**Tuning the lattice parameter a of PdSi (Pnma) through the share of Si replaced by Ge**

The aim of this part of the work was to locate the share of Si replaced by Ge for which the lattice parameter a of PdSi (Pnma) equals 5.572 Å within a tolerance of 0.010 Å. The calculations were carried out with MACE-MPA-0 in MACE. Since runs are possible only at 0, 25, 50, 75 and 100 %, the answer is restricted to these values.

We began at 100 %, where the calculation yields 5.792 Å. With the first run at the edge of the range giving too high a value, the search could continue in one direction only, and the run at 75 % then gave 5.760 Å. The last step moved the value in the right direction but not far enough, so we continued to 50 %, which gives 5.682 Å. From a linear estimate through the previous two runs, the target should lie at about 15 %. The closest setting that can be used is 25 %, and it gives 5.638 Å. Although the change went the right way, it was too small, and the next calculation was therefore made further on, at 0 %. It yields 5.576 Å. The result is thus within the tolerance, and the search concluded after five runs in total.